Which thickness of a film with (110) faces gives MgAu (CsCl type) the mean nearest-neighbour distance we want

This search looks for the thickness of a film with (110) faces that gives MgAu (CsCl type) a mean nearest-neighbour distance of 2.800 Å, within 0.001 Å. All runs use PET-OMAD-S in UPET. Runs can only be done at the following settings: 6.9, 11.5, 16.1 and 20.8 Å.

The first run, at 11.5 Å, gives 2.788 Å.

The value is too low, but one run does not show the direction. We try 16.1 Å next and get 2.795 Å.

Right direction, but still short of the target. We continue to 20.8 Å and get 2.800 Å.

This is close enough to the target of 2.800 Å, which ends the search after three runs.